Among 14 crystals that contain carbon, a crystal with a maximum zone-centre phonon frequency without LO shift of 1242.9 cm⁻¹, within 30.0 cm⁻¹, was sought. Candidates were calculated one after another with PET-OMAD-S in UPET 0.3.1.

Earlier calculations had provided the mean nearest-neighbour distance for every candidate. These values are given in the following table.

```json
[
  {"candidate": "TaWSiC", "structure": "R3m", "mean nearest-neighbour distance (Å)": 2.2705},
  {"candidate": "Si5Ge5PbC", "structure": "Cm", "mean nearest-neighbour distance (Å)": 2.2536},
  {"candidate": "MoSiC2", "structure": "P-4m2", "mean nearest-neighbour distance (Å)": 1.9232},
  {"candidate": "Zr6CN3", "structure": "R3", "mean nearest-neighbour distance (Å)": 2.2530},
  {"candidate": "Hf2CN", "structure": "P4/mmm", "mean nearest-neighbour distance (Å)": 2.2753},
  {"candidate": "Si7C", "structure": "Amm2", "mean nearest-neighbour distance (Å)": 2.1358},
  {"candidate": "Si7C3", "structure": "R3m", "mean nearest-neighbour distance (Å)": 1.9790},
  {"candidate": "YNi2B2C", "structure": "I4/mmm", "mean nearest-neighbour distance (Å)": 1.8464},
  {"candidate": "Si3GeSnC3", "structure": "R3m", "mean nearest-neighbour distance (Å)": 1.9819},
  {"candidate": "La3TlC", "structure": "Pm-3m", "mean nearest-neighbour distance (Å)": 2.8097},
  {"candidate": "Zr3Si5Ge4C4", "structure": "Pm", "mean nearest-neighbour distance (Å)": 2.1036},
  {"candidate": "MgVOs2C4", "structure": "P4mm", "mean nearest-neighbour distance (Å)": 1.7213},
  {"candidate": "Ti8Mo4CN3", "structure": "P-3m1", "mean nearest-neighbour distance (Å)": 2.2600},
  {"candidate": "W2Si3C5", "structure": "R3m", "mean nearest-neighbour distance (Å)": 1.9247}
]
```

In selecting candidates, I relied on the trend found earlier for crystals that contain carbon: those with a larger mean nearest-neighbour distance mostly showed a lower maximum zone-centre phonon frequency without LO shift.

Starting with Si7C3, the maximum zone-centre phonon frequency without LO shift was found to be 773.6 cm⁻¹.

The value fell short of the target, and MgVOs2C4, whose mean nearest-neighbour distance of 1.7213 Å was smaller, was calculated next. It gave 1247.0 cm⁻¹.

This was the crystal that had been sought, and the search ended there.